Calculations with rigid-ion Morse in LAMMPS 22 Jul 2025 are used to find the pressure at which Cu2O (Pn-3m) has a volume per atom of 12.735 Å³, within 0.040 Å³. Runs are available only at the following settings: 0, 2.5, 5 and 7.5 GPa.

The initial run is made at 0 GPa and gives 12.980 Å³.

The current value is too high. Since pressure lowers the volume per atom, the next run uses 2.5 GPa, which gives 12.712 Å³. The result matches the target 12.735 Å³ within the tolerance, so no further runs are needed.